The aim is to find the share of Sn replaced by Bi that gives NaSn3 (Cu3Au type) a mean nearest-neighbour distance of 3.42 Å, within 0.01 Å. This is worked out with a series of calculations using r2SCAN in VASP. Only 0, 16.7, 66.7, 83.3 and 100 % are available as settings for the runs.

At 83.3 %, the first calculation comes out at 3.44 Å. The value is above the target, and it is not yet clear which way the setting should change. At 66.7 % the result is 3.42 Å. This meets the target of 3.42 Å within the tolerance, so no further runs are needed. In all, the search took two runs.